### Mean nearest-neighbour distance of TiS2 (CdI2 type) as a function of biaxial strain in the (0001) plane

Target: a mean nearest-neighbour distance of 2.398 Å (tolerance 0.002 Å) for TiS2 (CdI2 type), adjusted through the biaxial strain in the (0001) plane. Method: PBE+D3(BJ), VASP 6.6.1. The computed settings are restricted to -2.4, -1.2, 0, +1.2 and +2.4 %.

The initial calculation at +1.2 % yields 2.417 Å. Because stretching a crystal usually moves its atoms apart and the present value is too high, setting 0 % was taken next. It gave 2.408 Å. A linear estimate based on the last two runs gives about -1.3 %. Of the available settings, -1.2 % is closest. It yields 2.399 Å. With this result inside the tolerance, the search is complete. It required three runs.

The runs are collected below in the order in which they were made.

<table>
<tr><th>strain (%)</th><th>mean nearest-neighbour distance (Å)</th></tr>
<tr><td>1.2</td><td>2.417</td></tr>
<tr><td>0</td><td>2.408</td></tr>
<tr><td>-1.2</td><td>2.399</td></tr>
</table>